We search for the pressure at which the lattice parameter a of GaCuSeO (R3m) equals 3.5030 Å within 0.0030 Å, using PBEsol in VASP. Runs can only be done at 0, 1.5, 3 and 6 GPa. Nothing in between is available.

The search begins at 0 GPa, with a result of 3.5376 Å.

The value so far is too high. Since pressure usually shortens the lattice parameters, the next run moves to 3 GPa, which gives 3.5029 Å.

The target of 3.5030 Å is met within the tolerance, and the search finishes after two runs.

Between the runs, interpolation gives about 2.99 GPa as the point of exactly 3.5030 Å.